At what strain along [001] under uniaxial stress does the minimum optical phonon frequency of IrRuSi2 (P4/mmm) come to 97.4 cm⁻¹, within 0.3 cm⁻¹? Calculations with r2SCAN in VASP will settle this. The calculations are limited to a fixed set of settings, namely -1.5, 0, +1.5 and +3 %, and no values in between are available.

The first run, at −1.5 %, gives 98.3 cm⁻¹. With the first run at one end of the range and its value too high, there is only one direction left to search. +1.5 % comes next and yields 94.7 cm⁻¹. The target lies between the results at −1.5 % and +1.5 %, so we try 0 %, which lies between them. It gives 97.5 cm⁻¹. That lies within the tolerance of the target, so the search ends here.